### Finding the biaxial strain in the (0001) plane that gives SiO2 (P3_221) the wanted band gap

To find at which biaxial strain in the (0001) plane the band gap of SiO2 (P3_221) comes to 9.85 eV, within 0.01 eV, we ran calculations with GLLB-SC in GPAW. Before these calculations, the structures were relaxed with PBEsol. Only the settings -4.5, -3, -1.5 and 0 % can be used for the calculations.

The search begins at 0 %. The result is 9.79 eV. The starting setting sat at the edge of what is available, and the value it produced is too low. That leaves only settings on one side. Running −1.5 % next gives 9.85 eV. This meets the tolerance, and no further runs are needed.